The question is at which share of Ga replaced by Al the formation energy of Ga3InO6 (R3) comes to -2.431 eV/atom, within 0.060 eV/atom. It was answered by calculations with PBE using Quantum ESPRESSO. No settings other than 0, 33.3, 66.7 and 100 % can be used in the calculations.

At 0 %, the first calculation yielded -1.681 eV/atom. With the first run placed at the end of the range and its value found to be too high, the settings on one side were excluded. The calculation at 33.3 % followed and gave -1.971 eV/atom.

By a linear estimate, the target is reached at about 86 %. The run at the nearest setting, 100 %, yielded -2.554 eV/atom. The results at 33.3 % and 100 % bracket the target. At 66.7 %, between them, -2.263 eV/atom was obtained. No setting was found to meet the target. Results for 66.7 % and 100 %, which are adjacent among the available settings, enclose -2.431 eV/atom, yet both lie outside the tolerance. Linear interpolation places the target near 86 %. The closest result, -2.554 eV/atom, was obtained for 100 %.